Among 9 crystals of the WC type, we look for a net spin moment per atom of 3.797 μB, within 0.100 μB. The net spin moment per atom of each candidate is calculated in turn, with PBE in the unnamed plane-wave code. Before starting, it helps to look at what is already known. The volume per atom of each candidate has been calculated before and is given below.

```
candidate  volume per atom (Å³)
HfMn                      18.26
ErLu                      31.09
CoRh                      12.85
CoCu                      11.50
CoW                       13.53
ErY                       33.30
CaEu                      42.26
TiAu                      17.48
DyEr                      34.06
```

We can use what is known about crystals of the WC type. In earlier results, those with a larger volume per atom mostly had a larger net spin moment per atom, and we choose the next candidate accordingly.

Our first calculation is for HfMn, with a result of 1.447 μB.

That is too low, so we turn to a crystal with a larger volume per atom: CaEu, with 42.26 Å³. It gives 3.761 μB.

That is within the tolerance, so this crystal is the one we wanted.